## Finding the strain along [100] under uniaxial stress that gives Mg2SiGeN4 (Pc) a chosen band gap

Our goal: tune the strain along [100] under uniaxial stress until the band gap of Mg2SiGeN4 (Pc) comes to 3.566 eV, to within 0.005 eV. Each run is a PBEsol+D3(BJ) calculation done in GPAW. One thing to keep in mind is that the structures were relaxed with LDA before these calculations were done. Keep in mind that runs are possible only at -2, -1, 0, +1 and +2 %, and at no other setting.

A first run at 0 % gives 3.545 eV.

Too low so far, and one run doesn't tell us the direction. We try +1 % next and get 3.515 eV.

If we draw a straight line through the last two points, it hits the target near −0.7 %. So we run at −1 %, the closest available setting, and get 3.566 eV.

Close enough, so no further runs are needed.